This search covered 10 crystals of space group I-4m2 that contain nitrogen and sought a band gap of 1.90 eV, within 0.08 eV. Each candidate was calculated individually with PBE using Quantum ESPRESSO.

The formation energy of each candidate, known from earlier calculations, is listed below.

<table>
<tr><th>candidate</th><th>formation energy (eV/atom)</th></tr>
<tr><td>ScCu2IN2</td><td>−0.2729</td></tr>
<tr><td>W4SN</td><td>0.4506</td></tr>
<tr><td>Ga5AsN4</td><td>−0.2469</td></tr>
<tr><td>AlGa4N5</td><td>−0.6347</td></tr>
<tr><td>AlB2N3</td><td>−0.9773</td></tr>
<tr><td>La3Ge2N3O4</td><td>−1.7416</td></tr>
<tr><td>YScAl2Ga4N8</td><td>−0.8408</td></tr>
<tr><td>Al2InP2N</td><td>−0.4546</td></tr>
<tr><td>Al2GaP2N</td><td>−0.5921</td></tr>
<tr><td>GaIn2As2N</td><td>−0.0301</td></tr>
</table>

The selection relied on a trend observed earlier for crystals of space group I-4m2 that contain nitrogen: where the formation energy was higher, the band gap was mostly smaller.

The calculation for AlB2N3, the first candidate, yielded 3.20 eV. To lower the result, we selected ScCu2IN2, whose formation energy of −0.2729 eV/atom was higher, and obtained 0.00 eV. The last two results, joined by a straight line, pointed to a formation energy of about −0.6911 eV/atom. Among those left, AlGa4N5 was closest at −0.6347 eV/atom, and it gave 1.95 eV. This value fell within the tolerance, so the crystal was accepted and the search was concluded.